The volume per atom of Ni3Cu4 (I4/mmm) is to reach 11.051 Å³ within 0.050 Å³. The pressure needed is found by calculations with EAM in LAMMPS 22 Jul 2025. Runs are possible only at 0, 4, 8, 12 and 16 GPa.

Starting at 0 GPa, the result is 11.549 Å³. As pressure lowers the volume per atom, a value that is too high points to 8 GPa. That run gives 11.023 Å³. The search is complete after two runs, as this result lies within tolerance. Interpolation between runs puts exactly 11.051 Å³ at about 7.57 GPa.